We look for the pressure that brings the density of GaBAsN (P-6m2) to 4.376 g/cm³, allowing a deviation of 0.020 g/cm³. Each run uses r2SCAN+D3(BJ) in the unnamed plane-wave code. We are restricted to runs at 0, 0.5, 1, 1.5 and 2 GPa.

The first run, at 0 GPa, gives 4.019 g/cm³. It is known that pressure raises the density. Since the value so far is too low, this points the search toward 1 GPa, and that setting gives 4.213 g/cm³. A linear estimate based on the last two runs gives about 1.84 GPa. Running at the nearest setting, 2 GPa, yields 4.368 g/cm³. This is within the tolerance of the target, so the search ends here.